The maximum zone-centre phonon frequency without LO shift of MgSe (rock salt) should come to 183.8 cm⁻¹ (tolerance 0.5 cm⁻¹). The strain along [111] under uniaxial stress is varied, and each setting is calculated with r2SCAN in VASP. Calculations are limited to -3, -2, -1 and 0 %.

Starting at -1 %, the calculation gives 187.0 cm⁻¹. With the value above target, the next run goes to -2 % to see the trend. It gives 190.2 cm⁻¹. Straight-line estimate: 0.0 %. The run at 0 %, nearest to it, yields 183.8 cm⁻¹. Close enough to 183.8 cm⁻¹. Stopped after three runs.